For Si3Ge (R3m), the thickness of a hydrogen-capped film with (11-20) faces is sought at which the minimum direct gap equals 2.44 eV to within 0.07 eV. The runs were made in VASP 6.6.1 with r2SCAN. The runs are limited to 3.9, 7.8, 11.6 and 15.5 Å, and no other settings can be calculated.

A first run was made at 7.8 Å, giving 1.43 eV.

A second run at 11.6 Å was needed, because the value was too low and one run alone gives no direction. It yielded 1.16 eV.

Since the last step moved away from the target, a run on the other side, at 3.9 Å, was made and gave 2.40 eV.

As the target is reached within the tolerance, the search is stopped. Three runs were made in all.